One at a time, candidates from 15 crystals of space group Pmn2_1 that contain selenium are calculated with PET-MAD-S 1.6 in UPET 0.3.1, until one shows a density of 7.7 g/cm³ within 0.2 g/cm³. The mean atomic mass of each candidate is already known and is listed below:

```
candidate,mean atomic mass (u)
MoTeSe,100.84
Mg2TeSe,63.80
Sn2SeS,87.11
Zn2SeS,60.45
RuTeSe,102.55
MgCuSe2,61.45
Ag3PSe4,83.81
ZnCdSe2,83.93
Ag8SnSe6,97.03
Mg2GaAgSe2S2,56.03
Ag3AsSe4,89.30
Cd2SeS,83.96
IrTeSe,132.93
InCuSe2,84.08
Mg2SeS,39.91
```

The choice is guided by a trend seen in earlier results for crystals of space group Pmn2_1 that contain selenium: those with a higher mean atomic mass mostly show a higher density. First, ZnCdSe2 is calculated. Its density is 5.4 g/cm³. That is too low, so a crystal with a higher mean atomic mass comes next: RuTeSe, whose mean atomic mass is 102.55 u. It gives 8.2 g/cm³. A straight line through the last two results puts the target at a mean atomic mass of about 99.23 u. Among the crystals left, MoTeSe comes nearest, at 100.84 u, and gives 7.7 g/cm³. With this result the target is met, and the search among the crystals is complete.